This report tracks a search among 11 point defects in crystals that contain tungsten for a change in volume per atom of -0.28 % within 0.04 %, using EAM in LAMMPS 22 Jul 2025, one candidate per run. For each candidate, the distance to the site's neighbours from earlier calculations is listed below.

```json
[
  {"candidate": "W3Mo", "crystal structure": "Cmmm", "defect": "4.17% Zr", "mean distance to neighbours (Å)": 2.77},
  {"candidate": "Ti2W5", "crystal structure": "Fmmm", "defect": "25% Zr", "mean distance to neighbours (Å)": 2.83},
  {"candidate": "W3Mo2", "crystal structure": "I4/mmm", "defect": "Ta-doped, cell of 25 atoms", "mean distance to neighbours (Å)": 2.74},
  {"candidate": "FeW3", "crystal structure": "Fm-3m", "defect": "Cu-doped, cell of 32 atoms", "mean distance to neighbours (Å)": 2.64},
  {"candidate": "TaW", "crystal structure": "Cmmm", "defect": "12.5% Mo", "mean distance to neighbours (Å)": 2.79},
  {"candidate": "W", "crystal structure": "bcc", "defect": "Cu-doped, cell of 32 atoms", "mean distance to neighbours (Å)": 2.71},
  {"candidate": "WMo2", "crystal structure": "CdI2 type", "defect": "Ta-doped, cell of 27 atoms", "mean distance to neighbours (Å)": 2.74},
  {"candidate": "WMo4", "crystal structure": "C2/m", "defect": "3.57% Ta", "mean distance to neighbours (Å)": 2.74},
  {"candidate": "TaW3Mo2", "crystal structure": "Cm", "defect": "25% Zr", "mean distance to neighbours (Å)": 2.78},
  {"candidate": "W3Mo4", "crystal structure": "R3m", "defect": "Ta-doped, cell of 28 atoms", "mean distance to neighbours (Å)": 2.74},
  {"candidate": "Ta5W4Mo", "crystal structure": "P4/mmm", "defect": "Zr-doped, cell of 40 atoms", "mean distance to neighbours (Å)": 2.83}
]
```

For point defects in crystals that contain tungsten, earlier results link a larger distance to the site's neighbours mostly to a larger change in volume per atom. The next candidate is chosen accordingly.

The first candidate is Ta-doped W3Mo2, with a change in volume per atom of 0.44 %. Above target. The next candidate, Cu-doped FeW3, has a smaller distance to the site's neighbours of 2.64 Å and gives -0.71 %. The result is below the target, so the next candidate has a larger distance to the site's neighbours. Cu-doped W, at 2.71 Å, gives -0.31 %. This crystal fits the target within tolerance, so the search stops here.